Finding the biaxial strain in the (10-10) plane that gives InN (wurtzite) a chosen mean nearest-neighbour distance

At which biaxial strain in the (10-10) plane does the mean nearest-neighbour distance of InN (wurtzite) reach 2.1795 Å, within 0.0005 Å? Calculations with SevenNet-l3i5+D3(BJ) in SevenNet 0.13.0 answer this. The available settings are 0, +1, +2 and +3 %, and no others can be run.

A first run at +2 % gives 2.1770 Å.

The current result is too low, and stretching a crystal usually moves its atoms apart. The search therefore continues with +3 %, which gives 2.1798 Å.

That meets the target within the tolerance, so the search finishes with two runs.